## Searching crystals that contain aluminium for a wanted elastic constant C11

The task is to find, among 9 crystals that contain aluminium, one with an elastic constant C11 of 71.97 GPa within 8.00 GPa. Each candidate is calculated in turn with PET-OMat-S in UPET 0.3.1.

From earlier calculations, the candidates have the formation energies shown in the table.

```
candidate   structure  formation energy (eV/atom)
YAl8Co4        I4/mmm                      −0.520
AlGa4As5          I-4                      −0.360
HfAl2W3C2        P3m1                      −0.219
ScAl2In3N6       P31m                      −0.682
Al2NiCu          P4mm                      −0.325
Na2Al2SiPb       P4mm                      −0.053
Al3CoCu2       P4/mmm                      −0.343
AlAgTe2         P-3m1                      −0.200
Al2GaTlSb4      P-4m2                      −0.060
```

For crystals that contain aluminium, earlier results suggest that a higher formation energy mostly comes with a lower elastic constant C11. The candidates are picked with this in mind.

The first candidate is HfAl2W3C2, with an elastic constant C11 of 306.91 GPa. Too high. Next is Na2Al2SiPb, chosen for its higher formation energy of −0.053 eV/atom, and it gives 48.82 GPa. A straight line through the last two results puts the target at a formation energy of about −0.068 eV/atom. Of the crystals left, Al2GaTlSb4 comes nearest (−0.060 eV/atom) and gives 75.08 GPa. This is the crystal that was looked for, so the search ends here.